This example asks at which pressure the density of Ti2MnOs (Heusler) equals 10.301 g/cm³, to within 0.010 g/cm³. We answer it by calculations in the unnamed code with PBE. Calculations are available only at the following settings: 0, 1.5, 3, 4.5 and 6 GPa.

At 3 GPa, the first calculation gives 10.162 g/cm³. The value so far is too low. Since pressure raises the density, the next setting should lie on the side this indicates, so we try 6 GPa. It gives 10.298 g/cm³. The result lies within the tolerance, so no further runs are needed.